Looking for the right density of states near the Fermi level among crystals that contain calcium

In this exercise, we search 9 crystals that contain calcium for one with a density of states near the Fermi level of 0.7 states/eV per atom, to within 0.1 states/eV per atom. Each candidate is calculated separately with PBE in SIESTA.

For each candidate, the volume per atom is known from earlier calculations, as shown in the table.

| candidate | structure | volume per atom (Å³) |
|---|---|---|
| CaOsSeO2 | P4/mmm | 16.89 |
| Ca2AgSn | Amm2 | 28.13 |
| Ca3In | Fm-3m | 32.83 |
| CaHgAs | P6_3/mmc | 24.37 |
| CaFe2P2 | I4/mmm | 14.52 |
| CaCu2Si2 | I4/mmm | 16.53 |
| CaSi | Cmcm | 23.80 |
| Ca2FeSbO6 | P4/mmm | 12.62 |
| CaMnSb2 | I4/mmm | 25.61 |

We pick candidates with one trend in mind. In earlier results for crystals that contain calcium, a larger volume per atom mostly came with a higher density of states near the Fermi level.

1. Starting with CaOsSeO2, we get a density of states near the Fermi level of 0.4 states/eV per atom.
2. Too low. Next is Ca3In, whose volume per atom is larger, at 32.83 Å³. Its result is 0.7 states/eV per atom.

This lies within the tolerance of the target, so we have found our crystal.